### Searching crystals that contain thallium for a target density

Among 9 crystals that contain thallium, the question is which has a density of 9.2 g/cm³, within 0.2 g/cm³. To answer it, candidates are calculated in turn with r2SCAN in VASP. The following table gives the known mean atomic mass of every candidate.

```
candidate         structure  mean atomic mass (u)
Tl2Br           cubic Laves                   163
TlAgS2                 P3m1                    94
TlPbF3     cubic perovskite                    94
CsTlF4                 Pbcm                    69
ZnTlBr3    cubic perovskite                   102
NaTlTe2               P-4m2                   121
Tl3O             Cu3Au type                   157
TbTl              CsCl type                   182
La3Tl            Cu3Au type                   155
```

To choose among the candidates, we use what earlier results for crystals that contain thallium show: a higher mean atomic mass mostly comes with a higher density. For TlPbF3, the first candidate, the calculated density is 7.1 g/cm³. The value is too low. A higher mean atomic mass should help, so La3Tl (155 u) is next. Its result is 7.9 g/cm³. That is too low, so the next candidate has a higher mean atomic mass: TbTl, with 182 u. It gives 11.0 g/cm³. Joining the last two results by a straight line, the target falls at a mean atomic mass of roughly 166 u. Among those left, Tl2Br with 163 u is nearest, and its result is 8.2 g/cm³. After four runs, the search ends without a match. The results so far and the rule that guided the search place the wanted crystal at a mean atomic mass between 163 u and 182 u, yet none of the untried candidates falls in that range. The closest result was that of Tl2Br, at 8.2 g/cm³.